### Matching a desired band gap within crystals of space group I-4m2 that contain sulfur

Which of 12 crystals of space group I-4m2 that contain sulfur has a band gap of 2.41 eV, within 0.10 eV? To answer this, the band gap is calculated candidate by candidate at the HSE06 level using VASP. The geometries used here were obtained from earlier relaxations with r2SCAN. For each candidate, the mean atomic mass is available in advance and is shown below.

| candidate | mean atomic mass (u) |
|---|---|
| Zn5TeS4 | 58.3 |
| Cd3TeS2 | 88.2 |
| GeSb2S4 | 63.5 |
| Ga2CuPS2 | 49.7 |
| Ga2CuSbS2 | 64.8 |
| Zn3TeS2 | 64.6 |
| In2CuAsS2 | 72.0 |
| Ga2CuAsS2 | 57.0 |
| HfTiSi2S8 | 44.9 |
| Hg3TeS2 | 132.2 |
| MgHg4S5 | 98.7 |
| MgZn4S5 | 44.6 |

In the case of crystals of space group I-4m2 that contain sulfur, earlier work shows that a higher mean atomic mass is largely associated with a smaller band gap, and the search is steered accordingly.

The search starts with Hg3TeS2, yielding 0.00 eV. As this falls short of the target, a crystal with a lower mean atomic mass is chosen next: In2CuAsS2, with 72.0 u, which gives 0.66 eV. The result is below the target, so MgZn4S5, with a lower mean atomic mass of 44.6 u, is calculated next and gives 3.54 eV. A linear estimate from the last two results suggests that the target corresponds to a mean atomic mass near 55.4 u. The nearest remaining candidate is Ga2CuAsS2, with 57.0 u, which yields 1.20 eV. Joining the two most recent results with a straight line indicates a mean atomic mass of roughly 50.6 u. Ga2CuPS2, at 49.7 u, is the closest remaining choice and returns 1.64 eV. With the value too low, a lower mean atomic mass is sought, and HfTiSi2S8 (44.9 u) is selected. It returns 1.84 eV. The search concludes without identifying a suitable crystal. The data gathered so far, together with the search criterion, place the required mean atomic mass in the range 44.6 u to 44.9 u, yet no candidate still awaiting calculation lies in this range. The nearest value, 1.84 eV, belongs to HfTiSi2S8.